Target: a mean nearest-neighbour distance of 2.2052 Å for CoCu2SiS4 (I-42m), within 0.0008 Å. The biaxial strain in the (001) plane is varied. Runs use r2SCAN in VASP. Runs are available only at -0.8, 0, +0.8 and +1.6 %.

Starting at 0 % gives 2.2031 Å. So far the value is too low. The search moves to +1.6 % because stretching a crystal usually moves its atoms apart. Result: 2.2109 Å.

The last two runs, joined by a straight line, point to about +0.43 %. The closest available setting is +0.8 %, which gives 2.2069 Å. No available setting hits 2.2052 Å. Between 0 % and +0.8 % the result crosses the target, but both ends fall outside the tolerance. Nearest: +0.8 %, 2.2069 Å. Straight-line estimate: about +0.44 %.